# Share of In replaced by Al needed for a given gap between filled and empty levels in InSe (R3m)

Calculations with LDA, run in VASP, were used to find the share of In replaced by Al that brings the gap between filled and empty levels of InSe (R3m) to 0.23 eV, allowing a deviation of 0.02 eV. The crystal structures used here had been relaxed beforehand with HSE06+D3. For this question the available runs cover 0, 7.14, 12.5 and 25 % only.

A first calculation at 12.5 % returns 0.40 eV.
The value is too high so far, and with a single data point the direction is not yet known. The second run, at 25 %, comes out at 0.60 eV.
By a linear estimate from the last two runs, the target should lie near 1.9 %. Using the closest available setting, 0 %, gives 0.24 eV.
With this the result falls inside the tolerance, so no further runs are needed.

The runs described above are listed in the table below in the order in which they were made.

\begin{tabular}{lr}
\hline
share replaced (\%) & gap between filled and empty levels (eV) \\
\hline
12.5 & 0.40 \\
25 & 0.60 \\
0 & 0.24 \\
\hline
\end{tabular}